We ask what biaxial strain in the (0001) plane brings the mean nearest-neighbour distance of Ti2V2WC5 (R3m) to 2.127 Å, allowing a deviation of 0.001 Å. The answer is sought through calculations with PET-MAD-S 1.6 in UPET 0.3.1. The calculations, however, can be carried out only at the settings 0, +0.8, +1.6 and +2.4 %, and the answer must therefore be sought among these values.

We begin at 0 %, where the calculation gives 2.124 Å.

It is known that stretching a crystal usually moves its atoms apart. With the current value too low, this fixes the side on which the search must continue, and the run with +0.8 % returned 2.131 Å.

With 0 % and +0.8 % adjacent among the available settings and their results lying on opposite sides of 2.127 Å, no setting remains that could satisfy the tolerance. The nearest result, 2.124 Å, comes from 0 %. A linear estimate between the two suggests that the target would be met at about +0.34 %.